One at a time, 10 crystals of space group P1 that contain sulfur are calculated with PBEsol in the unnamed plane-wave code until one has a minimum direct gap of 1.08 eV, within 0.10 eV. The formation energy of every candidate is already known from earlier calculations. The values are these.

| candidate | formation energy (eV/atom) |
|---|---|
| Li2H6SeSO10 | -1.299 |
| ZnGa2CdCu2S6 | -0.634 |
| AlInCu2SeS3 | -0.629 |
| ScAlGa4In2S12 | -0.797 |
| Zn2HgS3 | -0.472 |
| ZnBe2Cd3S6 | -0.786 |
| AlGaCu2SeS3 | -0.677 |
| Na2H6SeSO10 | -1.289 |
| ScAlCu2SeS3 | -0.950 |
| TaNbS5 | -0.759 |

Among crystals of space group P1 that contain sulfur, a higher formation energy has mostly gone with a smaller minimum direct gap in earlier results. The search uses this as a guide, within crystals of space group P1 that contain sulfur.

1. First candidate: ScAlGa4In2S12. It gives 1.19 eV.
2. Too high. The next candidate should have a higher formation energy, so ZnBe2Cd3S6 (-0.786 eV/atom) is tried. It gives 1.91 eV.
3. This breaks the rule of thumb, as ZnBe2Cd3S6 lies further from the target. Formation energy is not everything, so the search carries on. Since the value is too high, AlInCu2SeS3 is chosen for its higher formation energy of -0.629 eV/atom. Its result is 0.62 eV.
4. Joining the last two points with a straight line gives a formation energy near -0.685 eV/atom. AlGaCu2SeS3, with -0.677 eV/atom, is nearest among the rest and gives 1.03 eV.

Having found the crystal that meets the target, the search stops after four runs.